# A search of films that contain tellurium for a specified electron affinity

We sought, among 11 films that contain tellurium, a crystal with an electron affinity of 2.79 eV to within 0.08 eV. Candidates were calculated one after another with LDA using VASP.

Earlier calculations provide the band gap for all candidates, as summarised below.

```
candidate        crystal structure                     film  band gap (eV)
YBiTeO2(100)                  I4mm                    7.8 Å            1.2
Bi2TeO2(100)                I4/mmm                    3.9 Å            0.8
InCuTe2(110)                 I-42d                    6.5 Å            0.2
CaTe(110)                rock salt                    4.5 Å            2.1
GaAuTe2(11-20)                P3m1                    6.6 Å            0.3
MgTe(10-10)              NiAs type                   11.0 Å            1.4
CdPbTeSe(11-20)                R3m                    4.2 Å            1.3
Ag2HgSiTe4(100)              I-42m                   15.5 Å            0.7
BaSrTe2(110)                     –  10 Å, Sr at the surface            1.5
Sb4Te3S3(010)                 C2/m                    8.1 Å            0.8
Hg2TeSe(11-20)                P3m1                    8.9 Å            0.7
```

Earlier results establish a tendency within films that contain tellurium: those with a larger band gap mostly have a smaller electron affinity. The candidates were chosen with this in mind. We began with Bi2TeO2(100), for which the electron affinity is 4.06 eV. With the value above the target, the search moved to BaSrTe2(110), a crystal with a larger band gap (1.5 eV), which gives 3.03 eV. As the result exceeds the target, we turned to a crystal with a larger band gap, namely CaTe(110) (2.1 eV), which yields 2.80 eV. This crystal thus satisfies the target of 2.79 eV within the tolerance and is the one sought.